### Target maximum zone-centre phonon frequency without LO shift: a search over crystals that contain mercury

We searched 12 crystals that contain mercury for a maximum zone-centre phonon frequency without LO shift of 451.9 cm⁻¹ within 9.0 cm⁻¹, calculating one candidate at a time with Stillinger-Weber in LAMMPS 22 Jul 2025. From earlier calculations, the candidates have the following bulk moduli:

\begin{tabular}{lrr}
\hline
candidate & structure & bulk modulus (GPa) \\
\hline
Zn4HgSe2S3 & R3m & 77 \\
Zn3Hg2Te4Se & Imm2 & 50 \\
CdHg3SeS3 & Amm2 & 63 \\
CdHgTeS & Pmm2 & 50 \\
Cd3Hg3Te5Se & P3m1 & 44 \\
Zn5HgTe5S & P3m1 & 58 \\
Hg4TeSeS2 & P-4m2 & 55 \\
Zn2Hg2Te2SeS & Pmm2 & 63 \\
ZnHg6Te6Se & R3m & 46 \\
Hg4TeSe3 & P-43m & 49 \\
Zn3HgSeS3 & Pm & 75 \\
CdHg2S3 & C222 & 66 \\
\hline
\end{tabular}

The choice is guided by earlier results for crystals that contain mercury: where the bulk modulus is higher, the maximum zone-centre phonon frequency without LO shift is mostly higher.

We start with Zn5HgTe5S, which gives 392.3 cm⁻¹.

Too low. Next is CdHg3SeS3, with the higher bulk modulus of 63 GPa, giving 350.6 cm⁻¹.

With CdHg3SeS3, the value went the wrong way, which shows that the bulk modulus is not the only factor. We go on. Since the value is too low, we pick Zn4HgSe2S3 with its higher bulk modulus (77 GPa) and obtain 455.6 cm⁻¹.

That is within tolerance. This crystal is the one looked for, and the search ends.